# Finding the pressure that gives Cu5Au5Sn2 (P2) a chosen mean nearest-neighbour distance

We ask at which pressure the mean nearest-neighbour distance of Cu5Au5Sn2 (P2) reaches 2.6573 Å, within 0.0020 Å, and answer with r2SCAN calculations in the unnamed code. We treat the settings as a discrete list: 0, 2.5, 5, 7.5 and 10 GPa. A run at any value outside this list is not possible.

At 0 GPa, our first run yields 2.7079 Å. So far the result is too high. We know that pressure usually brings the atoms closer together. This points us to 5 GPa, and the run there gives 2.6814 Å. If we draw a straight line through the last two results, it hits the target near 9.5 GPa. At 10 GPa, the nearest setting, we obtain 2.6579 Å. This result meets the target within the tolerance, and the search ends.